I want to find the biaxial strain in the (0001) plane at which Cs2O (R-3m) has a maximum zone-centre phonon frequency without LO shift of 281 cm⁻¹, to within 1 cm⁻¹. The runs use PBEsol in VASP. For reference, the settings that can be run are -1, 0, +1 and +2 %. Values in between cannot be computed directly.

Starting at 0 %, the calculation gives 287 cm⁻¹. That is higher than wanted. A second run at −1 %, to find the direction, gives 295 cm⁻¹. From the last two runs, a linear estimate gives +0.8 %. The closest setting available is +1 %, and it gives 281 cm⁻¹. The result is within the tolerance, so no further runs are needed. The search took three runs in total.

The runs described so far are listed below in the order in which they were done.

| strain (%) | max. phonon at Γ, no LO shift (cm⁻¹) |
|---|---|
| 0 | 287 |
| −1 | 295 |
| 1 | 281 |